We're searching for the biaxial strain in the (10-10) plane that gives Mg2Al3InO8 (R-3m) a volume per atom of 10.24 Å³, plus or minus 0.03 Å³, by running SevenNet-l3i5 in SevenNet 0.13.0 at several settings. Runs exist for -4.5, -3, -1.5 and 0 %. Those are the only settings we can pick from.

Starting at 0 %, the result is 10.62 Å³. The current value is too high. It is known that stretching a crystal usually gives it more volume. Following that, the next setting is -1.5 %, with a result of 10.43 Å³. A linear estimate from the last two points puts the target near -3.0 %. So we go to -3 %, the closest available setting, and get 10.24 Å³. Since this is within the tolerance of the target value, there is no need for another run.